In this section I look for the pressure that brings the band gap of CSO (R3m) to 6.5 eV, within 0.1 eV, with calculations done in the unnamed code at the HISS level. Before these calculations, the structures of the crystals had been relaxed with a different method, HSE06+D3. Only the settings 0, 1, 2 and 3 GPa were available for the runs.

A first run was made at 2 GPa and gave 6.3 eV. This is too low, and one run alone does not show which way to go, so a second run was made at 0 GPa, which gives 6.7 eV.

The last two runs give a straight line that meets the target at roughly 1.0 GPa, and the run at the closest available setting, 1 GPa, gives 6.5 eV. This meets the target of 6.5 eV within the tolerance, which brought the search to an end.

To give a complete picture, the runs are set out below in the same order in which they were made.

| pressure (GPa) | band gap (eV) |
|---|---|
| 2 | 6.3 |
| 0 | 6.7 |
| 1 | 6.5 |